At which share of Ge replaced by Si does the lattice parameter c of Ti2WGe6 (C222) reach 6.4585 Å, within 0.0080 Å? To answer this, calculations with PET-OMAD-S in UPET are run at several settings. For this question we are restricted to runs at 0, 33.3, 50, 83.3 and 100 %.

Starting at 0 %, we obtain 6.6695 Å. The first run already used a setting at one end of the available range, and its value came out too high. Only settings on one side of it are therefore left to try, so the search moves on to 50 %, which gives 6.5699 Å. The previous step moved toward the target without reaching it. We therefore continue to 83.3 %, where the result is 6.4834 Å. A straight line through the last two runs reaches the target at about 93 %. The nearest available setting is 100 %, and there the result is 6.4626 Å. That is within the tolerance around the target of 6.4585 Å, which brings the search to an end.